**Locating the biaxial strain in the (001) plane at which TiWO4 (I-4m2) attains a given strain normal to the plane**

The aim here is to find the biaxial strain in the (001) plane for which TiWO4 (I-4m2) has a strain normal to the plane of 1.322 %, within 0.100 %, using PET-MAD-S 1.6 calculations in UPET 0.3.1. Runs are limited to -2, -1, +1 and +2 %, and no intermediate settings are available.

At +2 %, the starting point, the result is −0.968 %. Physically, a crystal that is stretched in a plane usually gets thinner across it. As the value so far is too low, the next run was made with +1 %, which yields −0.494 %. A straight line through the last two runs reaches the target at about −2.8 %. The nearest available setting is −2 %, which gives 1.379 %. With this, the target of 1.322 % is met within the tolerance, and the search stops here.

All runs mentioned in this section appear in the table that follows, arranged in the order of their execution.

| strain (%) | normal strain (%) |
|---|---|
| 2 | −0.968 |
| 1 | −0.494 |
| −2 | 1.379 |